Task: find the pressure that brings the lattice parameter c of Ni2SiGe (P2_1/m) to 5.5839 Å. The result may deviate by 0.0070 Å. We compute with PBEsol in VASP. The available settings are 0, 2.5, 5 and 7.5 GPa. No others can be used.

At 0 GPa, the first run yields 5.6427 Å. The value so far is too high. We know that pressure usually shortens the lattice parameters. The next setting is therefore 2.5 GPa. It gives 5.6036 Å. The direction was right, the step too short. We go on to 7.5 GPa. The value is 5.5320 Å. A linear estimate puts the target at about 3.9 GPa. The closest setting we can use is 5 GPa. This yields 5.5668 Å. The target 5.5839 Å lies between the results for 2.5 GPa and 5 GPa. No setting exists between these two. Neither result is within the tolerance. The best available is 5 GPa, giving 5.5668 Å. A line through both results meets the target at roughly 3.8 GPa.